## Crystals of space group P-6m2 that contain sulfur screened for a target minimum optical phonon frequency

Among 11 crystals of space group P-6m2 that contain sulfur, which one has a minimum optical phonon frequency of 28 cm⁻¹, within 1 cm⁻¹? To answer this, we calculate the minimum optical phonon frequency with r2SCAN+rVV10 in the unnamed plane-wave code, one candidate after another. For each candidate, the volume per atom has already been calculated. We collect these values here.

```
candidate	volume per atom (Å³)
WMoSe2S2	19.33
NbMoS4	18.83
GaTlSeS	25.89
W3MoS8	18.11
ZrWTe2S2	22.64
Cu2SeS	15.58
ZrMoS4	20.21
NbWS4	18.83
TiNbS4	19.60
WMoS4	18.10
GaInSeS	25.37
```

Among crystals of space group P-6m2 that contain sulfur, a larger volume per atom mostly goes with a lower minimum optical phonon frequency. We use this to guide the search.

1. The search starts with NbWS4, which gives 25 cm⁻¹.
2. The result lies below the target. We therefore turn to a crystal with a smaller volume per atom: W3MoS8, at 18.11 Å³. Its value is 18 cm⁻¹.
3. The rule of thumb fails for W3MoS8. Its result lies further from the target. So the volume per atom is only a partial guide, and the search continues. Since the value is below the target, a crystal with a smaller volume per atom is chosen next. This is Cu2SeS (15.58 Å³), which gives 92 cm⁻¹.
4. The last two results define a straight line. It reaches the target at a volume per atom of about 17.77 Å³. Among those left, WMoS4 is closest, at 18.10 Å³, and gives 28 cm⁻¹.

The search is complete after four runs. This is the crystal sought.